At which strain along [11-20] under uniaxial stress does SiGe (P6_3/mmc) reach a mean nearest-neighbour distance of 2.3704 Å, within 0.0006 Å? We answer that by running Tersoff calculations in LAMMPS. Keep in mind that the choices are -2.4, -1.2, 0, +1.2 and +2.4 %. We can't do a run at any other setting.

Starting at -2.4 %, we get 2.3657 Å. So far the result is too low. The physics helps here: stretching a crystal usually moves its atoms apart. Following that, we pick 0 %, which comes out at 2.3758 Å.

From a straight line through the last two runs, the target should be around -1.3 %. We run at -1.2 %, the nearest available setting, and get 2.3705 Å. That's within the tolerance of the target, so we can stop here.